Which of 12 crystals that contain tin has a band gap of 3.10 eV, within 0.10 eV? The band gap is calculated for one candidate at a time with HSE12s in VASP. All calculations start from structures that were relaxed earlier with HSE06.

The mean atomic mass of each candidate is already known and is listed below.

```json
[
  {"candidate": "SnSiO4 (F-43m)", "mean atomic mass (u)": 35},
  {"candidate": "SnS (Cmcm)", "mean atomic mass (u)": 75},
  {"candidate": "SnO2 (Pa-3)", "mean atomic mass (u)": 50},
  {"candidate": "Si3SnO8 (P3m1)", "mean atomic mass (u)": 28},
  {"candidate": "SnSiO4 (Pmma)", "mean atomic mass (u)": 35},
  {"candidate": "SnO2 (rutile)", "mean atomic mass (u)": 50},
  {"candidate": "SnO2 (fluorite)", "mean atomic mass (u)": 50},
  {"candidate": "Zn4SiSn3P8 (C2)", "mean atomic mass (u)": 56},
  {"candidate": "SnSiO4 (P6_3mc)", "mean atomic mass (u)": 35},
  {"candidate": "SiSn3O8 (P3m1)", "mean atomic mass (u)": 43},
  {"candidate": "SnO2 (Fd-3m)", "mean atomic mass (u)": 50},
  {"candidate": "SnSiO4 (P4_122)", "mean atomic mass (u)": 35}
]
```

Among crystals that contain tin, a higher mean atomic mass has mostly gone together with a smaller band gap in earlier results. The search uses this as a guide.

The first candidate is Si3SnO8, with a band gap of 5.56 eV. Since the value is too high, the next crystal should have a higher mean atomic mass. The choice is SnO2 (Pa-3), at 50 u, and it yields 3.04 eV. That is within the tolerance, so this is the crystal the search was meant to find.